The question was at which strain along [001] under uniaxial stress the volume per atom of TiVSi2 (Cmmm) reaches 13.12 Å³, within 0.01 Å³. It was answered by calculations with LDA in GPAW 26.7.0. Calculations are restricted to the settings -1.5, 0, +1.5 and +3 %, and no others can be run.

At 0 %, the first run gave 13.09 Å³. The run so far gave a value that is too low, and stretching a crystal usually gives it more volume. This points towards +1.5 %, which was run next and gave 13.12 Å³. This lies within the tolerance, and the search was stopped after two runs.